## Screening films that contain iron for a target net spin moment per atom

The aim is to find, among 14 films that contain iron, one with a net spin moment per atom of 1.70 μB, within 0.05 μB. We calculate the net spin moment per atom for one candidate at a time with RPBE in GPAW 26.7.0. Before these calculations, all structures had been relaxed with PBEsol. The density of states near the Fermi level of every candidate is already known from earlier calculations:

| candidate | crystal structure | film | DOS within 0.2 eV of the Fermi level (states/eV per atom) |
|---|---|---|---|
| Fe5B3P2(001) | – | 7 Å, P at the surface | 0.619 |
| FeCoB2(010) | – | 8 Å, Fe at the surface | 0.761 |
| Fe3Sn(110) | Fm-3m | 4.2 Å | 0.909 |
| CrFeTe2(11-20) | P-3m1 | 6.0 Å | 0.881 |
| AlFeCo2(110) | – | 8 Å, Fe at the surface | 0.846 |
| FeB(001) | – | 7 Å, B at the surface | 0.784 |
| MgFeCuMo(110) | P4mm | 7.5 Å | 0.735 |
| Al2Fe5B3(001) | – | 7 Å, Al at the surface | 0.629 |
| Ga2Fe5B3(001) | – | 7 Å, Ga at the surface | 0.649 |
| KFe2As2(101) | I4/mmm | 7.1 Å | 0.747 |
| FeCoPt(100) | Imm2 | 6.6 Å | 1.000 |
| FeCu(110) | P4/mmm | 7.0 Å | 0.802 |
| ScTaFeRu(110) | P4mm | 8.7 Å | 0.797 |
| FePd(110) | P4/mmm | 9.4 Å | 0.858 |

Earlier results for films that contain iron show that those with a higher density of states near the Fermi level mostly have a larger net spin moment per atom. This helps decide which candidate to try next. The search begins with FeCu(110), at 1.37 μB. That is too low, so next comes a crystal with a higher density of states near the Fermi level: FePd(110), at 0.858 states/eV per atom. It gives 1.70 μB. This is the crystal the search was after, found after two runs.